Here the search runs over 12 crystals of two elements: the aim is a volume per atom of 20.6 Å³, within 0.7 Å³, and each candidate is calculated on its own with r2SCAN+D4 in the unnamed code. The mean atomic mass of each candidate is already known, and is listed below.

```
candidate	mean atomic mass (u)
HgO2 (Pa-3)	78
MgSe (R3m)	52
BP (zinc blende)	21
HgF2 (fluorite)	80
MgF2 (P4_2/mnm)	21
BP (wurtzite)	21
MgTe (R3m)	76
AgCl (rock salt)	72
MgO (wurtzite)	20
SrO (rock salt)	52
Ga2O3 (R-3c)	37
LiH (rock salt)	4
```

Previous results for crystals of two elements suggest a useful rule: where the mean atomic mass is higher, the volume per atom is mostly larger too. The search makes use of this. Beginning with SrO, we obtain a volume per atom of 17.1 Å³. Too low, so we turn to a higher mean atomic mass, choosing AgCl (72 u), which gives 21.0 Å³. This crystal is the one the search set out to find.